Maximum gap near the Fermi level across point defects in crystals that contain silicon: a search for a target value

The target is a maximum gap near the Fermi level of 0.809 eV, with a tolerance of 0.100 eV. We compute candidates from 14 point defects in crystals that contain silicon one after the other, using PBE in GPAW 26.7.0. The following table gives the change in volume per atom of the candidates, as obtained in earlier calculations.

```json
[
  {"candidate": "Si4Ge", "crystal structure": "Cm", "defect": "16.7% Ga", "change in volume (%)": 0.20},
  {"candidate": "Si2Ge", "crystal structure": "C2/m", "defect": "Al-doped, cell of 24 atoms", "change in volume (%)": 0.50},
  {"candidate": "Si3N4", "crystal structure": "I-43d", "defect": "16.7% Al", "change in volume (%)": 3.18},
  {"candidate": "Zr2Hf2Si4Se3S", "crystal structure": "I4mm", "defect": "As-doped, cell of 48 atoms", "change in volume (%)": 0.18},
  {"candidate": "Si2GeO6", "crystal structure": "C2", "defect": "12.5% Al", "change in volume (%)": 2.06},
  {"candidate": "Zr2SiGeO8", "crystal structure": "I-4", "defect": "Ta-doped, cell of 48 atoms", "change in volume (%)": -0.49},
  {"candidate": "SiC", "crystal structure": "I-4m2", "defect": "12.5% B, +0.5% biaxial strain in the (001) plane", "change in volume (%)": 1.79},
  {"candidate": "Si2Ge3SnN8", "crystal structure": "Pm", "defect": "V-doped, cell of 28 atoms", "change in volume (%)": 0.74},
  {"candidate": "SiSnC2", "crystal structure": "P-4m2", "defect": "25% N", "change in volume (%)": -0.65},
  {"candidate": "SiGe", "crystal structure": "Cm", "defect": "Al-doped, cell of 24 atoms", "change in volume (%)": 1.17},
  {"candidate": "Si2GeC", "crystal structure": "I-42d", "defect": "P-doped, cell of 32 atoms", "change in volume (%)": -1.27},
  {"candidate": "Al4SiO8", "crystal structure": "C2/m", "defect": "6.25% N", "change in volume (%)": 1.14},
  {"candidate": "Si5SnC6", "crystal structure": "Cm", "defect": "B-doped, cell of 24 atoms", "change in volume (%)": 1.63},
  {"candidate": "Y2SiGeO7", "crystal structure": "Cm", "defect": "N-doped, cell of 33 atoms", "change in volume (%)": 0.81}
]
```

The choice follows a trend seen in earlier results for point defects in crystals that contain silicon. Those with a larger change in volume per atom mostly also have a larger maximum gap near the Fermi level.

1. The search opens with N-doped Y2SiGeO7. Its maximum gap near the Fermi level is 2.389 eV.
2. Since the result is too high, we go to a smaller change in volume per atom: Ta-doped Zr2SiGeO8, at −0.49 %, gives 3.521 eV.
3. With Ta-doped Zr2SiGeO8 we move away from the target despite its change in volume per atom. We keep searching. Since the result is too high, we go to a smaller change in volume per atom: P-doped Si2GeC, at −1.27 %, gives 0.302 eV.
4. The last two results define a line that meets the target at a change in volume per atom of roughly −1.15 %. We choose SiSnC2 with 25% N, with −0.65 %, and get 0.750 eV.

The value meets the target of 0.809 eV within the tolerance, so this crystal is the one we want.